At what biaxial strain in the (111) plane does the strain normal to the plane of CdO (rock salt) come to 0.9 %, within 0.2 %? To find out, we ran PBE+D3(BJ) calculations in CP2K 2026.2 at several settings. The settings open to us are -1.5, -0.75, +0.75 and +1.5 %, and no runs are possible in between.

The first run, at +1.5 %, gives -1.6 %. Our current value is too low. Physics points the way here: a crystal that is stretched in a plane usually gets thinner across it. Following that, we moved to -0.75 % and obtained 0.8 %. This meets the tolerance, and the search is finished.